**Screening crystals that contain boron by density**

Which of 11 crystals that contain boron has a density of 4.13 g/cm³, within 0.08 g/cm³? The density is calculated with PBEsol in Quantum ESPRESSO, one candidate at a time.

Each candidate's mean atomic mass is given below. It does not need to be calculated:

| candidate | structure | mean atomic mass (u) |
|---|---|---|
| In2BAsP2 | P3m1 | 63 |
| AlIn2BAs4 | P3m1 | 71 |
| CrAlB3 | Cm | 22 |
| B2AsP | R3m | 32 |
| Al2InB3N6 | Cm | 24 |
| Al5BP6 | Cm | 28 |
| Al4GaIn2BN8 | Cm | 33 |
| Ti2MoB6 | R-3m | 29 |
| Al6GaBN8 | Pm | 22 |
| FeCoB | Fmmm | 42 |
| Sc3Al3GaBN8 | Pm | 26 |

Among crystals that contain boron, earlier results show that a higher mean atomic mass mostly goes with a higher density. We use this to choose the next candidate.

The first candidate is Al2InB3N6, with a density of 4.52 g/cm³. Too high. A lower mean atomic mass is needed, so CrAlB3 (22 u) is next, giving 4.13 g/cm³. That is within the tolerance, so this crystal is the answer, found after two runs.